# Finding the biaxial strain in the (0001) plane that gives TiMnO3 (R-3) the wanted band gap

Goal: find the biaxial strain in the (0001) plane at which the band gap of TiMnO3 (R-3) is 1.04 eV, give or take 0.01 eV. The calculations are done with RPBE in Quantum ESPRESSO 7.5. All geometries were relaxed with PBEsol beforehand. Only a fixed set of settings is available for runs, namely -4.5, -3, -1.5 and 0 %.

The first result, at 0 %, is 1.22 eV. The first run already used the setting at one end of the range, and the result came out too high. That leaves only the settings on one side, so the next run uses −1.5 %, which gives 1.14 eV. From a straight line through the last two points, the target should be at roughly −3.4 %. At −3 %, the nearest setting, we get 1.04 eV. This is close enough to the target of 1.04 eV, which ends the search after three runs.